Which of these 11 crystals that contain silicon has an effective hole mass of 2.154 mₑ, within 0.080 mₑ? To find out, I calculate the effective hole mass for one candidate at a time with PBE in VASP 6.6.1.

Earlier calculations give the minimum direct gap for every candidate, as follows:

| candidate | structure | minimum direct gap (eV) |
|---|---|---|
| Zn4SiSnO8 | P2/m | 1.529 |
| Mg2TiSiO6 | R3 | 3.416 |
| TiSiSe4 | P2 | 0.527 |
| Si4Ge | C2/m | 0.923 |
| Zr2HfSiO8 | Cmm2 | 2.552 |
| Y12SiO20 | I23 | 3.170 |
| Si3Sn2C5 | P3m1 | 1.870 |
| La3Si2N3O4 | I-4m2 | 1.877 |
| Y2Si3P4O3 | P-42_1m | 1.626 |
| WSiGeS6 | P2 | 0.356 |
| K2Si2Ge2O7 | P-3m1 | 3.787 |

Among crystals that contain silicon, a larger minimum direct gap has mostly gone with a larger effective hole mass in earlier results. That helped decide which candidate to try.

The first candidate was La3Si2N3O4, with an effective hole mass of 1.072 mₑ. The result lies below the target. The next candidate was Mg2TiSiO6, with a larger minimum direct gap of 3.416 eV, and it gave 1.666 mₑ. The value is too low, so the next choice was K2Si2Ge2O7, whose minimum direct gap is larger at 3.787 eV. It came out at 2.496 mₑ. To answer your question: we did not find a match. The rule guiding the search, together with what we have computed, puts the minimum direct gap of the wanted crystal somewhere from 3.416 eV to 3.787 eV. None of the candidates we have not yet tried lies in that window. The nearest result was that of K2Si2Ge2O7, with 2.496 mₑ.